At which biaxial strain in the (001) plane does the band gap of TiO2 (rutile) reach 3.149 eV, within 0.004 eV? Calculations with G0W0@PBE in ABINIT answer this. The calculations used structures relaxed beforehand with PBEsol. Runs can be made at 0, +1.2, +2.4 and +3.6 % only.

A first calculation at 0 % yields 3.137 eV. A result that is too low at an extreme setting leaves settings on one side only. The search therefore continued with +2.4 %. This run gave 3.202 eV. The target lies between the results at 0 % and +2.4 %. The next run is at +1.2 %, between the two. It gives 3.157 eV. Neither 0 % nor +1.2 % gives a result within the tolerance, although the target of 3.149 eV lies between them. They are neighbouring settings. The closer value, 3.157 eV, belongs to +1.2 %. A straight line between the two results reaches the target at about +0.7 %.